Here the aim is to find, among 9 crystals of space group Pmm2, one with a minimum direct gap of 1.56 eV, within 0.05 eV. The calculations use LDA in PySCF 2.15.1 and cover one candidate at a time. The structures used here come from an earlier relaxation with rev-vdW-DF2.

The following table gives the mean atomic mass of every candidate. This property is known in advance.

```
candidate  mean atomic mass (u)
Ge4Se3S                    69.9
WMo3Se8                    92.0
WMo3S8                     60.7
GaB3PN3                    21.9
WMo3Te8                   124.4
W3MoS8                     75.3
Al3B5N8                    15.4
SnPb3O4                   100.5
W3MoTe8                   139.0
```

The choice is guided by earlier results. For crystals of space group Pmm2, those with a higher mean atomic mass mostly show a smaller minimum direct gap.

The search begins with WMo3S8, which gives 1.47 eV. Since this is too low, GaB3PN3 is chosen next. Its mean atomic mass, 21.9 u, is lower. It gives 1.59 eV. This crystal fits. Two runs were made in all.